**Adjustment of biaxial strain in the (001) plane to reach a specified in-plane stress for PbTiO3 (I4/m)**

For PbTiO3 (I4/m), the biaxial strain in the (001) plane yielding an in-plane stress of 1.040 GPa to within 0.100 GPa is sought. PET-MAD-S 1.6 calculations with UPET 0.3.1 are used for this purpose. Runs could be performed at -1.5, -0.75, +0.75 and +1.5 % only.

The first run, at −1.5 %, gives −1.512 GPa. The current value was too low. Given that more stretching needs more tensile stress, a run at +0.75 % was carried out, and 0.678 GPa was found. The last step went in the right direction but not far enough, so +1.5 % is tried next, giving 1.293 GPa. No setting meets the tolerance. The neighbouring settings +0.75 % and +1.5 % give results either side of the target of 1.040 GPa, but neither lies close enough. The nearer is +1.5 %, with 1.293 GPa, and a straight line between the two results reaches 1.040 GPa at about +1.19 %.